This part of the data set asks which of 14 crystals that contain selenium has an elastic constant C11 of 58 GPa, within 5 GPa. The elastic constant C11 is calculated for one candidate at a time with LDA in CP2K 2026.2.

Listed below is the volume per atom for each candidate, known from calculations carried out earlier.

\begin{tabular}{lrr}
\hline
candidate & structure & volume per atom (Å³) \\
\hline
HgSe2 & Pa-3 & 24.4 \\
BiSbSe3 & R3m & 26.4 \\
In2TeSe & P6\_3mc & 31.4 \\
CrMoSe4 & P-6m2 & 18.8 \\
InSe & rock salt & 23.9 \\
NiSe & zinc blende & 17.6 \\
GeSe2 & CdI2 type & 21.6 \\
Mg2HgSeS2 & P3m1 & 24.3 \\
TiSnSeS3 & P3m1 & 20.3 \\
InSe & P-6m2 & 28.2 \\
Zn2TeSe & I-42d & 24.5 \\
GaSe & R3m & 23.7 \\
Mo2TeSe2S & R3m & 20.1 \\
ZnAlGaSe4 & I-4 & 22.9 \\
\hline
\end{tabular}

Among crystals that contain selenium, earlier results suggest that the elastic constant C11 mostly falls as the volume per atom rises. The search uses this to choose the next candidate.

First, BiSbSe3 is calculated. Its elastic constant C11 is 101 GPa.

Too high, so the next choice is In2TeSe, whose volume per atom is larger (31.4 Å³). The result is 62 GPa.

It matches the target of 58 GPa, so the search ends here.